**Which biaxial strain in the (001) plane gives HfTiGe2 (Amm2) the wanted density**

Goal: find the biaxial strain in the (001) plane at which the density of HfTiGe2 (Amm2) reaches 8.873 g/cm³, within 0.010 g/cm³. Calculations with PET-OMAD-S in UPET 0.3.1 are used to answer this. We can run at 0, +1, +2 and +3 %, with nothing in between.

First run at 0 %: 9.087 g/cm³. Result too high at this point. It is known that stretching a crystal usually lowers its density. Following that, +2 % was tried and gave 8.946 g/cm³. From the last two runs, a linear estimate gives roughly +3.0 %. The closest setting that can be run is +3 %, and it yields 8.876 g/cm³. Close enough to 8.873 g/cm³. Done after three runs.

All runs described above are listed below in the order they were made.

```
strain (%),density (g/cm³)
0,9.087
2,8.946
3,8.876
```